# Searching crystals that contain selenium for a target elastic constant C12

Which of 12 crystals that contain selenium has an elastic constant C12 of 48 GPa, within 1 GPa? The elastic constant C12 is calculated with PBEsol in the unnamed code, one candidate at a time. From previous calculations, the volumes per atom of the candidates are:

```
candidate           volume per atom (Å³)
MgZnSeS (P3m1)                     22.53
MgHfSe3 (R-3)                      23.41
TlCd2AgSe4 (I-42m)                 28.27
Cd5Te2Se2S (R3m)                   29.71
ZnCu2GeSe4 (I-42m)                 21.40
Hg5Se2S3 (I-4m2)                   26.71
LiAgB2Se4 (I-4)                    18.01
CdSe (wurtzite)                    28.13
ZnAlPSe (R3m)                      21.27
Cd5Te4Se (R3m)                     32.92
Zn3CdSe2S2 (R3m)                   22.09
TaSeN (P4/nmm)                     13.65
```

In previous results for crystals that contain selenium, the elastic constant C12 is mostly lower when the volume per atom is larger. That trend guides which candidate to try.

The first candidate is Hg5Se2S3, with an elastic constant C12 of 36 GPa. Too low, so a smaller volume per atom is wanted next. MgZnSeS, with 22.53 Å³, gives 49 GPa. That matches the target 48 GPa within the tolerance, and the search ends after two runs.